Among 11 crystals that contain zinc, we looked for one with a minimum direct gap of 1.088 eV, within 0.100 eV. The minimum direct gap was calculated with optB86b-vdW in VASP, candidate by candidate. We did not relax the structures here. That had been done earlier with r2SCAN. Each candidate came with a known mean atomic mass, shown below.

```
candidate       structure  mean atomic mass (u)
ZnAlGaO4              I-4                    32
ZnAlGaS4              I-4                    41
MgZn2O3              P3m1                    34
BaZn3O4              Cmmm                    50
ZnS              wurtzite                    49
ZnTe          zinc blende                    96
TiZnCu2Se2S2         Fmm2                    58
Zn2AlInO5        P6_3/mmc                    39
Zn5TeS4             I-4m2                    58
Zn2CdHgTe4             Cm                   119
ZnSnP2              I-42d                    62
```

The choice followed earlier results for crystals that contain zinc. In these, the minimum direct gap was mostly smaller where the mean atomic mass was higher.

We started with ZnAlGaO4. It gave 2.944 eV. The result was above the target. We chose ZnTe, whose mean atomic mass was higher at 96 u. It gave 1.145 eV. This was the one. It met the target of 1.088 eV, and the search ended after two runs.